Adjusting the share of Si replaced by Ge to bring LiGaSi (half-Heusler) to a target density

Aim: find the share of Si replaced by Ge at which LiGaSi (half-Heusler) has a density of 4.0 g/cm³ (tolerance 0.1 g/cm³). Method: PET-OMat-S, run in UPET. We are restricted to 0, 25, 50, 75 and 100 %. Any other setting cannot be run.

Run 1, at 75 %, gives 4.3 g/cm³.

That is above the target. With only one point the direction is unclear, so a second run at 25 %, giving 3.7 g/cm³.

Drawing a straight line through the last two points puts the target near 50 %. The closest setting on offer is 50 %. Result: 4.0 g/cm³.

This is close enough to 4.0 g/cm³, so the search ends here, after three runs.